The aim is to find the pressure giving Ti3Al (P6_3/mmc) a Debye temperature of 492.6 K, accurate to 0.8 K. Each run is a PBEsol calculation in VASP. The set of possible runs is fixed: 0, 1.5, 3 and 4.5 GPa.

At 0 GPa, the first value obtained is 487.7 K. The first setting tried sits at the edge of the range, and the result was too low. Only settings on one side are left to try. 1.5 GPa comes next and yields 493.0 K.

That is within the tolerance, and the search is complete. Interpolated between the runs, the setting for exactly 492.6 K is about 1.39 GPa.